For W2MoSe3S3 (single layer), I look for the share of S replaced by Te at which the band gap comes to 1.475 eV, within 0.020 eV, using PBE in CP2K. I can run the calculations at 0, 33.3, 66.7 and 100 % and at no other settings.

At 100 %, the first run comes out at 1.175 eV. A value below the target came from the very first run, which used an extreme setting. Only the settings on the opposite side are left, and 33.3 % is tried next, giving 1.471 eV. That result is close enough to 1.475 eV, and the search ends after two runs.